The volume per atom of B6P (R-3m) depends on the biaxial strain in the (0001) plane. Target: 8.592 Å³, tolerance 0.030 Å³. Each run is a PET-OMat-S calculation in UPET. We can run at -1.2, 0, +1.2 and +2.4 % and at no other setting.

First run, at 0 %: 8.765 Å³.

Current result: too high. From physics, stretching a crystal usually gives it more volume. So the search moves to −1.2 %. Result: 8.593 Å³. The result is close enough to 8.592 Å³. The search ends here, after two runs.